Finding a wanted band gap among crystals of space group P4/nmm that contain oxygen

The task is to identify, from 8 crystals of space group P4/nmm that contain oxygen, a crystal whose band gap equals 4.492 eV within 0.100 eV. I proceed candidate by candidate, calculating the band gap with WC in Quantum ESPRESSO 7.5. The geometries come from an earlier relaxation with PBEsol. I list here the mean atomic mass of the candidates, a quantity already available for all of them.

| candidate | mean atomic mass (u) |
|---|---|
| LaCuSeO | 74 |
| Na2ScH4ClO4 | 16 |
| LaCuSO | 63 |
| Na2InH4ClO4 | 22 |
| ReMoO6 | 47 |
| Na2BH4ClO4 | 13 |
| Na2AlH4ClO4 | 15 |
| Na2GaH4ClO4 | 18 |

In earlier results for crystals of space group P4/nmm that contain oxygen, the mean atomic mass and the band gap have mostly moved in opposite directions, a higher mean atomic mass going with a smaller band gap. I follow this trend in picking the next candidate. For LaCuSO, the first candidate, I obtain 1.568 eV. Since the value falls short of the target, the next candidate should have a lower mean atomic mass. I chose Na2InH4ClO4 (22 u) and obtained 3.380 eV. As the value is too low, I went on to Na2BH4ClO4, whose mean atomic mass of 13 u is lower. The calculation gives 4.692 eV. On a linear estimate, the target corresponds to a mean atomic mass of about 14 u. Among the candidates not yet tried, Na2AlH4ClO4 is closest with 15 u. Its result is 4.525 eV. This crystal is the one sought, and four runs were enough to find it.